This search looks for a density of 4.72 g/cm³, within 0.20 g/cm³, among 11 crystals that contain phosphorus, calculating one candidate at a time with r2SCAN in the unnamed code. Each candidate's mean atomic mass is known in advance and listed below.

| candidate | structure | mean atomic mass (u) |
|---|---|---|
| Ga5AsP4 | Imm2 | 55 |
| Lu3ZrP4 | Pm-3m | 93 |
| AlGaSbP | Pm | 62 |
| AlGa2In3As3P3 | P31c | 69 |
| YAlPt2P | P4/nmm | 107 |
| Au2GeP2 | Cmcm | 106 |
| Al4SbAsP2 | I-42m | 46 |
| Al2In2AsP3 | Pmm2 | 56 |
| Al4GaInAs2P4 | C2 | 47 |
| AlGa3AsPN2 | Cm | 46 |
| Al4SbAsP2 | Cm | 46 |

In earlier results for crystals that contain phosphorus, those with a higher mean atomic mass mostly have a higher density. The choice of candidate follows this trend.

Candidate one is Lu3ZrP4, at 7.61 g/cm³.

The value exceeds the target, which points to a lower mean atomic mass. AlGaSbP, with 62 u, gives 4.23 g/cm³.

The last two results, joined by a straight line, place the target at a mean atomic mass of about 66 u. AlGa2In3As3P3, at 69 u, is nearest and gives 4.73 g/cm³.

This crystal is the one sought, and the search ends.